Runs with MACE-MPA-0+D3(BJ) in MACE were used to locate the biaxial strain in the (110) plane at which the density of SrTiO3 (cubic perovskite) equals 5.063 g/cm³ to within 0.010 g/cm³. We can run the calculations at -3.6, -2.4, -1.2 and 0 % and at no other setting.

The first run, at −3.6 %, gives 5.328 g/cm³. So far the value is too high. The next setting follows from the fact that stretching a crystal usually lowers its density, which points to −2.4 %. Its result is 5.239 g/cm³. The straight line through the two most recent points crosses the target at about 0.0 %. Running at 0 %, the nearest option, gives 5.068 g/cm³. That result is within the tolerance of the target, which ends the search.